## Selecting films that contain iron by their maximum atomic spin moment: a worked example

Which of 8 films that contain iron has a maximum atomic spin moment of 2.86 μB, within 0.02 μB? The maximum atomic spin moment is calculated for one candidate at a time with r2SCAN+rVV10 in the unnamed plane-wave code. Before these calculations, the structures had been relaxed with r2SCAN, which is a different method.

The table below lists the density of states near the Fermi level for each candidate. These values come from earlier calculations.

```
candidate,crystal structure,film,DOS within 0.2 eV of the Fermi level (states/eV per atom)
Ba2FeBiO6(110),Fm-3m,11.7 Å,0.0
Fe3Pt(311),Cu3Au type,6.6 Å,0.8
FeSn(10-11),P6/mmm,11.5 Å,0.5
GaFe3(311),Cu3Au type,4.3 Å,0.6
FeCo4Ni4(001),I4/mmm,5.2 Å,1.0
Fe2Co3Ge(10-10),P-3m1,10.3 Å,0.3
Fe6Co5Ni(010),Cmmm,17.8 Å,0.6
FeCo8Ni3(10-10),P-31m,11.1 Å,0.8
```

Earlier results for films that contain iron show that those with a higher density of states near the Fermi level mostly have a larger maximum atomic spin moment. This rule guides the choice of the next candidate.

The first calculation is for FeSn(10-11) and gives 2.90 μB. The value exceeds the target, so a crystal with a lower density of states near the Fermi level comes next. For Fe2Co3Ge(10-10), with 0.3 states/eV per atom, the result is 3.27 μB. For Fe2Co3Ge(10-10), the value went the wrong way, contrary to the rule of thumb. This shows that the density of states near the Fermi level is not the only factor. We continue. To lower the result, we choose a lower density of states near the Fermi level. The candidate Ba2FeBiO6(110) (0.0 states/eV per atom) gives 2.87 μB. This result is within the tolerance, so this is the crystal being sought.